We search for the biaxial strain in the (111) plane that brings the birefringence of CeO2 (fluorite) to -0.084, with a tolerance of 0.009. Each run uses PBEsol in VASP. The calculations can be set up for the following settings and no others: -2, -1, 0, +1 and +2 %.

The search begins at 0 %, with a result of 0.000. The result exceeds the target. A second run at -1 % is needed to see the trend, and it yields -0.044. The linear estimate from the last two runs is about -1.9 %. We use the closest setting, -2 %, and get -0.088. The value is close enough to the target, so the search ends after three runs.

For reference, the runs described so far appear below in the order they were made.

| strain (%) | birefringence, extraordinary less ordinary index |
|---|---|
| 0 | 0.000 |
| -1 | -0.044 |
| -2 | -0.088 |